Our question concerns MgCdSn2O6 (R3): what pressure brings its density to 6.9 g/cm³, give or take 0.1 g/cm³? To find out, we run PBE calculations in GPAW. You are limited to the settings 0, 4, 8 and 16 GPa, and no runs can be made at values in between.

A first run at 0 GPa gives a value of 6.3 g/cm³. Our current result is too low, and we know that pressure raises the density. This tells us which side of the range to search, and the next run, with 8 GPa, gives 6.6 g/cm³. The linear estimate based on the last two runs is about 16.0 GPa. Since 16 GPa is the nearest setting we have, we run there and find 6.9 g/cm³. Since the value now falls within the tolerance, no further runs are needed, and the search finishes after three runs.